### Tuning the density of NdS (rock salt) through the strain along [001] under uniaxial stress

Calculations with PBE in the unnamed code are used to find the strain along [001] under uniaxial stress at which the density of NdS (rock salt) comes to 6.17 g/cm³, within 0.01 g/cm³. The available runs cover -2.4, -1.2, 0, +1.2 and +2.4 % and nothing in between.

At +2.4 %, the first calculation yields 5.93 g/cm³. So far the result is too low, and stretching a crystal usually lowers its density. That points the search toward 0 %, where the value becomes 6.05 g/cm³. The last two results, joined by a straight line, suggest about −2.4 %. At −2.4 %, the nearest setting on offer, the value is 6.17 g/cm³. This result falls inside the tolerance, and the search stops here.